## Finding the biaxial strain in its plane that gives AsP (single layer) a set band gap

The band gap of AsP (single layer) depends on the biaxial strain in its plane. We look for the setting that gives 0.590 eV, within 0.020 eV. Each run uses PBEsol in PySCF. We restrict the search to the settings we can compute, which are -1.5, -0.75, 0, +0.75 and +1.5 %.

We begin with +1.5 %. This gives 0.772 eV. The first run used a setting at one end of the range and gave a value that is too high. Only settings on one side remain. The next run therefore uses +0.75 %, which gives 0.689 eV. A straight line through the last two runs reaches the target at about −0.14 %. The nearest available setting is 0 %. It gives 0.598 eV. This is close enough. We end the search here.

For reference, the table collects all runs in order.

| strain (%) | band gap (eV) |
|---|---|
| 1.5 | 0.772 |
| 0.75 | 0.689 |
| 0 | 0.598 |